The task was to determine at which share of Sn replaced by Tl SnO (P4/nmm) has a density of states near the Fermi level of 0.04 states/eV per atom to within 0.01 states/eV per atom. I answered it with r2SCAN+rVV10 runs in the unnamed plane-wave code. My runs are restricted to a fixed set of settings, namely 0, 5, 12.5 and 25 %.

I began with a run at 12.5 %, which gave 0.10 states/eV per atom. With the value too high and only one run done, I chose 5 % as a probe. It gave 0.07 states/eV per atom.

I continued in the same direction to 0 %, since the previous step had not gone far enough. It gave 0.04 states/eV per atom. The result lies within the tolerance of the target, so no further runs are needed.